## Screening crystals that contain magnesium by band gap

Among 15 crystals that contain magnesium, the aim was a band gap of 4.0 eV to within 0.2 eV. Each candidate was calculated in turn with PBE in CP2K 2026.2. All structures had first been relaxed with PBEsol.

For guidance, the mean atomic mass was already available for every candidate, as listed.

<table>
<tr><th>candidate</th><th>structure</th><th>mean atomic mass (u)</th></tr>
<tr><td>Mg3CdO4</td><td>Pm</td><td>31.17</td></tr>
<tr><td>Mg2SiO4</td><td>Pnma</td><td>20.10</td></tr>
<tr><td>MgNi3O4</td><td>Pm-3m</td><td>33.05</td></tr>
<tr><td>Mg2ZnN2</td><td>I4/mmm</td><td>28.40</td></tr>
<tr><td>MgSc2S4</td><td>spinel</td><td>34.64</td></tr>
<tr><td>MgSc2O4</td><td>I4/mmm</td><td>25.46</td></tr>
<tr><td>BaMgIrO4</td><td>I4mm</td><td>59.69</td></tr>
<tr><td>LaMgGa</td><td>P-6m2</td><td>77.65</td></tr>
<tr><td>MgZnAu2Pt8</td><td>Cm</td><td>170.36</td></tr>
<tr><td>Mg3Pb</td><td>P6_3/mmc</td><td>70.03</td></tr>
<tr><td>Mg2AsI</td><td>P3m1</td><td>62.61</td></tr>
<tr><td>MgCd3O4</td><td>Pm</td><td>53.19</td></tr>
<tr><td>MgHf2Ti</td><td>Pmm2</td><td>107.29</td></tr>
<tr><td>MgZn6O7</td><td>C2/m</td><td>37.76</td></tr>
<tr><td>MgZnW2O8</td><td>P2</td><td>48.78</td></tr>
</table>

The choice was guided by earlier results for crystals that contain magnesium: a higher mean atomic mass mostly went with a smaller band gap.

First, MgZnAu2Pt8 was calculated and gave 0.0 eV. This was too low, so the next candidate had a lower mean atomic mass: Mg3Pb, at 70.03 u. It gave 0.0 eV. The result was below the target, so Mg2SiO4 came next, at a lower mean atomic mass of 20.10 u. It gave 4.8 eV. The linear estimate pointed to a mean atomic mass of about 28.42 u. Among the remaining candidates, Mg2ZnN2 was nearest with 28.40 u, and it gave 0.4 eV. Since the result was too low, we chose MgSc2O4, with a lower mean atomic mass of 25.46 u. It gave 2.5 eV. The search closed after five runs without a result. Judged by the values obtained and the rule guiding the search, the mean atomic mass sought lay between 20.10 u and 25.46 u. None of the candidates not yet computed fell within those limits. The closest value was 4.8 eV, for Mg2SiO4.